The aim is to find, among 16 films that contain lanthanum, a crystal with a density of states near the Fermi level of 0.74 states/eV per atom, allowing 0.06 states/eV per atom. Calculations with PBE in Quantum ESPRESSO 7.5 are done for one candidate after another. For each candidate, the table below lists the mean nearest-neighbour distance obtained in earlier calculations.

```
candidate       crystal structure    film  mean nearest-neighbour distance (Å)
La3Ga(111)             Cu3Au type   5.7 Å                               3.1483
La2Sb(100)                 I4/mmm   4.7 Å                               3.2281
BaLaBi(010)                  Imm2   7.8 Å                               3.4840
LaNiBN(001)                P4/nmm  14.9 Å                               1.9142
LaScSi(100)                I4/mmm   8.7 Å                               2.8904
LaNi2P2(100)               I4/mmm   4.0 Å                               2.3485
LaPtGe(110)                I4_1md   6.1 Å                               2.6456
SrLaBi(100)                I4/mmm   7.3 Å                               3.3994
LaZn2InAs(100)             P4/nmm   7.1 Å                               2.7773
La2CuO4(100)               I4/mmm  10.0 Å                               2.1611
LaAl3Au(100)                 I4mm   6.6 Å                               2.7247
LaCuAg(11-20)               P-6m2  11.5 Å                               2.8077
La3Y(0001)               P6_3/mmc   6.0 Å                               3.4764
LaAu2Si2(100)              I4/mmm   6.6 Å                               2.6336
LaIrSi3(100)                 I4mm   4.3 Å                               2.5433
LaRh2As2(100)              P4/nmm   8.7 Å                               2.5772
```

Earlier results for films that contain lanthanum show that those with a larger mean nearest-neighbour distance mostly have a higher density of states near the Fermi level. This trend guides the choice among the candidates.

For SrLaBi(100), the first candidate, the calculated density of states near the Fermi level is 1.17 states/eV per atom. As the value is too high, the next candidate should have a smaller mean nearest-neighbour distance. For La3Ga(111), with 3.1483 Å, the calculation gives 1.30 states/eV per atom. The value for La3Ga(111) went away from the target rather than toward it. Clearly the mean nearest-neighbour distance is not the whole story, and the search continues. As the value is too high, the next candidate should have a smaller mean nearest-neighbour distance. For LaPtGe(110), with 2.6456 Å, the calculation gives 0.71 states/eV per atom. That crystal meets the target within the tolerance, so the search concludes here, having taken three runs.